Which of 12 crystals with the cubic perovskite structure has a transverse speed of sound of 4.38 km/s, to within 0.08 km/s? We calculate the transverse speed of sound with LAK in VASP, one candidate at a time.

The following table collects the mean nearest-neighbour distance of the candidates, as found in earlier calculations.

```
candidate  mean nearest-neighbour distance (Å)
HfPbO3                                  2.2450
KTaO3                                   2.1726
TiGeO3                                  2.1119
SrHfO3                                  2.2348
SrHfSe3                                 2.8338
SrHfS3                                  2.6986
SnPbO3                                  2.2188
SrZrO3                                  2.2607
KHgCl3                                  2.8853
BaSnO3                                  2.2557
SrTiO3                                  2.1347
LiSrH3                                  2.0667
```

We choose with a rule drawn from earlier results for crystals with the cubic perovskite structure: a larger mean nearest-neighbour distance mostly means a lower transverse speed of sound.

The search begins with SrTiO3, which gives 4.74 km/s.

To bring the value down, we pick HfPbO3, whose mean nearest-neighbour distance of 2.2450 Å is larger. This yields 3.07 km/s.

A linear estimate based on the last two results suggests a mean nearest-neighbour distance of about 2.1585 Å. We therefore calculate KTaO3, whose mean nearest-neighbour distance of 2.1726 Å is the nearest remaining, and find 4.39 km/s.

This result is within the tolerance of the target value, so the search stops, having needed three runs.